The share of Se replaced by S required for a target bulk modulus in MgSe (zinc blende)

A series of PET-OMat-S calculations with UPET 0.3.1 was used to identify the share of Se replaced by S at which the bulk modulus of MgSe (zinc blende) comes to 46.79 GPa, within 0.50 GPa. Calculations are available only at the following settings: 0, 25, 50 and 100 %.

The first setting, 100 %, gives a value of 55.31 GPa.

Since the initial calculation was performed at the extreme setting and already exceeded the target, the search could continue in one direction only. The setting 50 % was examined next and yielded 49.44 GPa.

A straight line through the last two runs reaches the target at about 27 %. The nearest available setting, 25 %, gives 46.72 GPa.

The result is within the tolerance, so no further runs were required.